## Finding the pressure at which CS2 (rutile) reaches a given exciton binding energy

At which pressure does CS2 (rutile) have an exciton binding energy of 1.746 eV, within 0.050 eV? The calculations below, done with HSE06+BSE in VASP, answer this. The structures used here were relaxed beforehand with r2SCAN+rVV10. The setup allows runs at 0, 0.5, 1, 1.5 and 2 GPa and at no other settings.

The first run, at 0.5 GPa, gives 1.880 eV. The value is too high. With only one run the direction is unknown, so I tried 0 GPa, which gives 2.196 eV.

That moved away from the target. Going to the other side, at 1.5 GPa, gives 1.469 eV. A straight line through the last two runs reaches the target at about 0.93 GPa. The nearest available setting is 1 GPa, which gives 1.645 eV. No setting reaches the target of 1.746 eV within the tolerance. The target lies between the results for 0.5 GPa and 1 GPa, which are neighbouring settings, but neither result is close enough. The closest is 1 GPa, at 1.645 eV. A straight line between the two results reaches 1.746 eV at about 0.79 GPa.